The question is which of 14 crystals that contain zinc has a formation energy of -0.57 eV/atom, within 0.04 eV/atom. We calculate the formation energy one candidate at a time, with PBE in SIESTA.

For each candidate the volume per atom is known from earlier calculations, and the values are as follows.

```
candidate,volume per atom (Å³)
YZnSi (P-62m),19.213
MgZn3O4 (Pm-3m),10.015
ZnAl2Se4 (I-4),24.836
Zn4PtTe4Se (P4mm),25.039
Zn3GeTeSe2S (Pm),24.999
Zn4Cd4TeSeS6 (Fmm2),24.854
ZnAgPt2 (P4/mmm),15.644
Zn4CdS5 (I-4m2),21.001
ZnBeS2 (P3m1),17.331
Zn3HgTeSe2S (Pm),26.302
Zn2Cd2GePbO8 (Pmm2),13.329
Zn3HgSe4 (P3m1),24.966
CaZn2Sb2 (P-3m1),25.962
Zn2PBr (R-3m),19.318
```

For crystals that contain zinc, earlier results suggest that where the volume per atom is larger, the formation energy is mostly higher as well. That points us toward the next candidate.

For Zn2Cd2GePbO8, the first candidate, the formation energy is -1.22 eV/atom.

Since the value is too low, we pick a candidate with a larger volume per atom. That is Zn4CdS5, at 21.001 Å³, which yields -0.87 eV/atom.

That is too low, so we turn to a crystal with a larger volume per atom: Zn4Cd4TeSeS6, whose volume per atom is 24.854 Å³. It gives -0.66 eV/atom.

Too low. The next candidate, CaZn2Sb2, has a larger volume per atom of 25.962 Å³ and gives -0.42 eV/atom.

The straight line through the two most recent results meets the target at a volume per atom near 25.270 Å³. So Zn4PtTe4Se is next, at 25.039 Å³, and it gives 0.02 eV/atom.

The result for Zn4PtTe4Se moved away from the target, against the rule of thumb, so the volume per atom is not all that counts. We continue with the search. We are above the target, so we move to a smaller volume per atom and take Zn3HgSe4 (24.966 Å³). The result is -0.56 eV/atom.

The search is complete after six runs, since this crystal meets the requirement.